## Biaxial strain in the (0001) plane as a control on the density of SiC (P6_3mc)

Calculations with PET-OMat-S in UPET serve to locate the biaxial strain in the (0001) plane at which SiC (P6_3mc) reaches a density of 3.086 g/cm³, within 0.004 g/cm³. The available settings were limited to 0, +0.5, +1 and +1.5 %.

With the setting at 0 %, the first result is 3.173 g/cm³. So far the result is too high, and because stretching a crystal usually lowers its density, the search moves to +0.5 %. There the calculation gives 3.144 g/cm³. Linear estimation from the last two runs gives about +1.50 %. At +1.5 %, the closest setting available, the result is 3.088 g/cm³. This is within the tolerance, and the search ends after three runs.